Adjusting share of Li replaced by K to reach a set lattice parameter a in LiBr (rock salt)

For LiBr (rock salt), the share of Li replaced by K was sought at which the lattice parameter a equalled 5.452 Å to within 0.060 Å. The runs used PBEsol in VASP. Only the settings 0, 25, 50, 75 and 100 % were available for the runs.

A first calculation was made at 75 %. The result was 6.372 Å. The value was above the target. Since one run gave no direction, a second run followed at 50 %, giving 6.146 Å. The change was in the right direction but too small. A run further on, at 25 %, gave 5.849 Å. Continuing in the same direction, the next run was made at 0 %. The result was 5.410 Å. With the result within the tolerance around the target of 5.452 Å, the search was complete after four runs.